I look for the biaxial strain in the (010) plane at which the volume per atom of Hf2Ti5IrSi8 (Pm) comes to 15.54 Å³, within 0.03 Å³, using r2SCAN in VASP. I can give results for 0, +1.2, +2.4 and +3.6 % only, since these are the settings at which runs are possible.

The first run, at +1.2 %, gives 15.34 Å³. So far the result is too low, and stretching a crystal usually gives it more volume. I therefore tried +2.4 % next and got 15.55 Å³.

It meets the target of 15.54 Å³ within the tolerance, so I made no further runs. Between the runs, interpolation gives about +2.34 % for exactly 15.54 Å³.